## Searching among crystals of space group R3m for a wanted shear modulus

My aim was to find a crystal among 12 crystals of space group R3m with a shear modulus of 82.41 GPa, allowing a deviation of 3.00 GPa. Each candidate was calculated separately with MACE-MPA-0 in MACE. The following table shows the volume per atom of the candidates, as known from earlier calculations.

| candidate | volume per atom (Å³) |
|---|---|
| ZrHf2Cr2N5 | 10.596 |
| Al3Ga2SbAs4 | 24.527 |
| Y2ScGaN4 | 12.637 |
| B7Sb3P4 | 14.621 |
| In5SbAs4 | 30.998 |
| Zn2Hg2SeS3 | 24.435 |
| Mg2ZnBeTe4 | 30.269 |
| Ga2In2Sb3P | 30.740 |
| LiInS2 | 21.012 |
| Al7GaAg4 | 19.209 |
| CoNiRu2Si8 | 14.158 |
| YScIn2N4 | 13.181 |

Among crystals of space group R3m, a larger volume per atom mostly goes with a lower shear modulus, according to earlier results. This helped me decide which candidate to try.

The first candidate I calculated was LiInS2, and its shear modulus came out as 9.64 GPa. Because the result was too low, I looked for a smaller volume per atom and chose ZrHf2Cr2N5 at 10.596 Å³. I got 114.07 GPa. I drew a straight line through my last two results, which reaches the target at a volume per atom of roughly 13.754 Å³. I therefore chose CoNiRu2Si8, whose volume per atom is 14.158 Å³, and got 19.91 GPa. The straight line through the two most recent results meets the target at a volume per atom of about 11.794 Å³. The nearest candidate still left was Y2ScGaN4 (12.637 Å³), which gave 81.25 GPa. This crystal is the one I was looking for, so the search ended there.